**Determination of the strain along [1-100] under uniaxial stress at which CuCl (wurtzite) attains a prescribed uniaxial stress**

The following question is considered: at which strain along [1-100] under uniaxial stress is a uniaxial stress of 0.746 GPa obtained for CuCl (wurtzite), within 0.070 GPa? It is answered by calculations with GFN1-xTB in tblite. The settings open to calculation are restricted to -2, -1, +1 and +2 %.

The search is begun at -1 %, where -0.356 GPa is obtained. The value obtained so far is too low. Since more stretching needs more tensile stress, the next run is made at +2 %, which gives 0.730 GPa. Since this falls within the tolerance, the search is complete, two runs having been made.